Finding a given formation energy among crystals that contain barium

Calculations with PBEsol in VASP 6.6.1 are used, one candidate at a time, to find which of 12 crystals that contain barium reaches a formation energy of -3.006 eV/atom, allowing 0.080 eV/atom. Earlier calculations give the volume per atom of each candidate, as listed in the table below.

```
candidate,volume per atom (Å³)
Ba4ZrHfPb2O12 (I4/mmm),15.089
BaHF (half-Heusler),19.914
BaAl2RuO6 (P2_1/m),14.229
BaSr3Si4N8 (Cm),14.028
BaNaZrNbO6 (F-43m),13.510
Ba2SrCaTi4O12 (I4mm),12.137
Ba2FeHgO4 (P4/mmm),18.141
Ba3CdSiGe4 (Cm),26.724
Ba3ZrSn2O9 (P-3m1),14.313
Ba4Ge2Te3Se4S (Pm),31.825
BaSrTa2O6 (P4/mmm),13.311
BaCaMg4As4 (P2/m),24.791
```

For crystals that contain barium, earlier calculations indicate that where the volume per atom is larger, the formation energy is mostly higher as well. This trend steers the search.

Starting with Ba2SrCaTi4O12, the calculation gives -3.254 eV/atom.

The value is too low, which points to a larger volume per atom. The next choice, BaSr3Si4N8 at 14.028 Å³, yields -1.310 eV/atom.

Following a straight line through the last two results, the target should lie at a volume per atom of about 12.378 Å³. The nearest candidate still available is BaSrTa2O6, with 13.311 Å³, and it gives -2.986 eV/atom.

With this the result falls inside the tolerance, which identifies the crystal that was looked for.